Among 13 films that contain arsenic, which reaches a band gap of 1.27 eV to within 0.05 eV? Calculations with CP2K at the LDA level, one crystal at a time, decide it. Earlier calculations give the mean nearest-neighbour distance of each candidate:

| candidate | crystal structure | film | mean nearest-neighbour distance (Å) |
|---|---|---|---|
| In5As3P2(001) | – | 14 Å, P at the surface | 2.69 |
| BAs(110) | zinc blende | 22.0 Å | 2.03 |
| In3SbAsP(100) | Imm2 | 4.3 Å | 2.56 |
| Al2GaAs2P(010) | Imm2 | 5.9 Å | 2.38 |
| In5As3N2(001) | – | 14 Å, N at the surface | 2.48 |
| In5Bi3As2(100) | – | 12 Å, As at the surface | 2.84 |
| AlSb2As3(001) | – | 8 Å, Sb at the surface | 2.57 |
| CdGeAs2(110) | I-42d | 8.4 Å | 2.44 |
| Ga2AsP(11-20) | P3m1 | 7.8 Å | 2.33 |
| Ga3As2P(010) | Imm2 | 11.8 Å | 2.36 |
| Ni3As4P2(111) | – | 10 Å, P at the surface | 2.44 |
| Al2GaAs3(001) | Immm | 11.2 Å | 2.51 |
| Al3AsP2(100) | Pmn2_1 | 7.9 Å | 2.34 |

Among films that contain arsenic, a larger mean nearest-neighbour distance has mostly gone with a smaller band gap in earlier results. The choice follows this.

1. For Ga2AsP(11-20), the first candidate, the result is 1.47 eV.
2. Too high. Next is Al2GaAs2P(010), with the larger mean nearest-neighbour distance of 2.38 Å, giving 0.39 eV.
3. The last two results, joined by a straight line, suggest a mean nearest-neighbour distance of roughly 2.34 Å. The remaining candidate nearest to it, Al3AsP2(100) at 2.34 Å, yields 1.26 eV.

Al3AsP2(100) meets the target with 1.26 eV, after three runs.